Goal: among 12 films that contain fluorine, find one with an ionisation energy of 6.9 eV, within 0.1 eV. Ionisation energy is calculated one candidate at a time with PBE in Quantum ESPRESSO. Band gap of the candidates, from earlier calculations:

```
candidate       crystal structure                     film  band gap (eV)
La2Cl3F3(0001)                  –    9 Å, F at the surface          4.356
Rb2SnF6(10-10)              P-3m1                   10.7 Å          5.339
AlFeF5(100)                  Immm                    3.6 Å          0.546
Ca2PbF6(10-10)              P-3m1                    7.0 Å          4.692
K2TiF6(10-10)               P-3m1                   10.1 Å          4.809
CaF2(111)                fluorite                    6.3 Å          6.510
Cs4RbF5(010)                 C2/m                    8.5 Å          4.295
LaOF(110)            half-Heusler                    4.1 Å          3.992
BaCdSbF(100)               P4/nmm                    9.3 Å          0.791
Cs2GaAgF6(110)              Fm-3m                   12.7 Å          2.682
CsKF2(110)                 P4/mmm                    8.8 Å          4.411
Cd3Cl2F4(111)                   –  10 Å, Cl at the surface          2.827
```

For films that contain fluorine, a larger band gap has mostly gone with a higher ionisation energy in earlier results. That trend steers the selection.

Starting with K2TiF6(10-10), the ionisation energy comes out as 7.5 eV. Result too high. Next candidate LaOF(110), band gap 3.992 eV, smaller than before. Result 5.3 eV. Straight-line estimate for band gap: 4.586 eV. Of the remaining crystals, Ca2PbF6(10-10) (4.692 eV) comes closest. Result 7.0 eV. Target met. This crystal ends the search after three runs.